We want to know at which biaxial strain in the (001) plane the volume per atom of LaYTe6 (Amm2) comes to 29.99 Å³, give or take 0.04 Å³. The calculations were done with LDA in CP2K. Keep in mind that we can run it at -1, -0.5, 0, +0.5 and +1 %, and at no other setting.

The first setting tried was -0.5 %, and it gave 29.81 Å³.
The value so far is too low. Since stretching a crystal usually gives it more volume, the next setting belongs on the side that corrects this, so I tried 0 %, which gives 30.01 Å³.
With 30.01 Å³ at 0 %, the target is met. In all, this took two runs.
Between the runs, an interpolation puts exactly 29.99 Å³ at about -0.050 %.